The task is to find, among 11 crystals that contain nickel, a crystal whose mean nearest-neighbour distance is 2.4534 Å, with a tolerance of 0.0100 Å. Each candidate is calculated in turn using PBEsol in Quantum ESPRESSO. For each candidate we already know the mean atomic mass, as listed below.

| candidate | mean atomic mass (u) |
|---|---|
| Ba2NiMoO6 (Fm-3m) | 52.53 |
| NiPdSi4 (R-3m) | 46.24 |
| CoNiPd2 (P3m1) | 82.62 |
| Ni3Ge (Cu3Au type) | 62.18 |
| MnFeNi2 (F-43m) | 57.04 |
| NiSi (P6_3/mmc) | 43.39 |
| NiRu (P-3m1) | 79.88 |
| Mn2Ni3Pt3 (Pmmm) | 108.90 |
| NiCu (NiAs type) | 61.12 |
| Fe3Co2Ni7 (P-4m2) | 58.02 |
| Ni5AuSn2 (Amm2) | 90.98 |

Within crystals that contain nickel, earlier calculations suggest that a higher mean atomic mass usually comes with a larger mean nearest-neighbour distance. That tendency guides which candidate is tried next.

The search begins with CoNiPd2, for which the calculation gives 2.4957 Å. Since the value exceeds the target, the next candidate should have a lower mean atomic mass. This is NiRu, at 79.88 u, which yields 2.4902 Å. As the result lies above the target, the next choice is Ni3Ge, with a lower mean atomic mass of 62.18 u. It gives 2.4911 Å. This goes against the rule of thumb: Ni3Ge lies further from the target than before. Mean atomic mass is therefore not all that matters, and we carry on. Since the value exceeds the target, the next candidate should have a lower mean atomic mass. This is Fe3Co2Ni7, at 58.02 u, which yields 2.4515 Å. This is the crystal that was sought, so the search stops after four runs.